At which share of Br replaced by Cl does the band gap of BeBr2 (Ibam) reach 5.2 eV, to within 0.1 eV? Calculations with LDA in GPAW can answer that. The atoms sit where a prior relaxation with r2SCAN+D3(BJ) placed them. Not every setting is open to calculation. Runs can be carried out at 0, 25, 50, 75 and 100 % only.

To begin with, a calculation at 50 % yields 5.5 eV. This lies above the target. A second run at 100 % is needed to find the direction, and it gives 6.2 eV. Drawing a straight line through the last two results points to roughly 29 %. The closest setting on offer, 25 %, yields 5.2 eV. That is within the tolerance, so the search ends after three runs.